The aim is to find the strain along [100] under uniaxial stress at which the mean nearest-neighbour distance of ScAl2GaN4 (P4mm) reaches 2.0375 Å, within 0.0007 Å. This is determined with PBEsol calculations in CP2K. Runs are available at -3, -2, -1 and 0 % and at no intermediate or further settings.

The first run, at -1 %, gives 2.0287 Å. The first value is under the target. To find which way to go, -3 % is tried next, which gives 2.0380 Å. This is within the tolerance, so the search ends after two runs.